# Matching a target volume per atom within a set of crystals of space group F-43m

The question is which of 10 crystals of space group F-43m reaches a volume per atom of 24.061 Å³ within 0.300 Å³. Calculations with r2SCAN in VASP address one candidate at a time.

For each candidate the mean atomic mass is known in advance:

\begin{tabular}{lr}
\hline
candidate & mean atomic mass (u) \\
\hline
ZrHfCo4 & 84.2 \\
CdAg2Pb & 133.8 \\
AuHg2Bi & 201.8 \\
ZrVMnOs & 96.8 \\
GaAg2Pt & 120.1 \\
TaAlNiAg & 93.6 \\
Fe2PtPb & 128.5 \\
BaPbSO6 & 52.5 \\
Fe2CoSn & 72.3 \\
KNbZnWO6 & 47.7 \\
\hline
\end{tabular}

The choice relies on earlier results for crystals of space group F-43m: where the mean atomic mass is higher, the volume per atom is mostly larger. The search begins with Fe2CoSn, which gives 13.326 Å³. Below target. CdAg2Pb, whose mean atomic mass is higher at 133.8 u, gives 21.690 Å³. That is too low. Next comes a crystal with a higher mean atomic mass: AuHg2Bi, at 201.8 u. It gives 24.111 Å³. This crystal satisfies the search for 24.061 Å³. Total: three runs.